This part of the data set looks for a crystal among 8 crystals of space group P4/mmm whose longitudinal speed of sound is 8.2 km/s, to within 0.1 km/s. Candidates are calculated one after the other with PET-OMat-S in UPET.

Each candidate's mean atomic mass was already known, and these values are collected below.

| candidate | mean atomic mass (u) |
|---|---|
| AlInPt5 | 159.60 |
| HfTiRu4Si4 | 74.30 |
| LaInN2 | 70.44 |
| Rb2GaTlCl6 | 65.77 |
| AlSnAsSe | 74.90 |
| Al7Cu2Ru5 | 58.67 |
| Al5Ni3Cu2 | 43.81 |
| MoTe2O9 | 41.26 |

For crystals of space group P4/mmm, earlier results show that the mean atomic mass and the longitudinal speed of sound mostly move in opposite directions, with a higher mean atomic mass usually meaning a lower longitudinal speed of sound. This pattern guided which candidates were tried.

The search begins with HfTiRu4Si4, and the calculation gives 5.8 km/s. To bring the value up, the search turns to MoTe2O9, which has a lower mean atomic mass of 41.26 u. Its result is 8.2 km/s. This crystal is the one that was looked for, and the search stopped here.